Among 14 crystals of four elements, we look for one whose formation energy equals −2.3142 eV/atom to within 0.0900 eV/atom. The formation energy is calculated with MACE-MPA-0+D3(BJ) in MACE 0.3.16, one candidate after another.

The table below gives the volume per atom of every candidate, taken from earlier calculations.

| candidate | structure | volume per atom (Å³) |
|---|---|---|
| SrAgPO4 | Cmcm | 14.25 |
| Sr2Ca2As2O | Cmm2 | 24.76 |
| Sr2CaTi2O7 | I4mm | 12.65 |
| KZr2BiO6 | P4/mmm | 14.37 |
| BiSb3Te5S | R3m | 30.52 |
| LuAl2GaO6 | R3 | 9.95 |
| BaTi2SnO6 | P4/mmm | 12.50 |
| Sc2AlGaO6 | R-3 | 10.19 |
| MgAl2Se2S2 | R-3m | 22.18 |
| Zr2GeSnO8 | I-42m | 11.09 |
| Rb2TaNbO6 | Pm | 13.69 |
| ZrHf2TiO8 | I-42m | 11.02 |
| Si2GeSnO8 | C2 | 15.24 |
| Mg2ZrTiO6 | Pmm2 | 13.72 |

Since earlier results for crystals of four elements mostly pair a larger volume per atom with a higher formation energy, we can use the volume per atom to steer the search among these candidates.

Beginning with LuAl2GaO6, we find a formation energy of −3.0823 eV/atom. As the last result is too low, we pick Si2GeSnO8, whose volume per atom of 15.24 Å³ is larger, and find −2.3154 eV/atom. Since this is within the tolerance of the target, this crystal is the one we were looking for.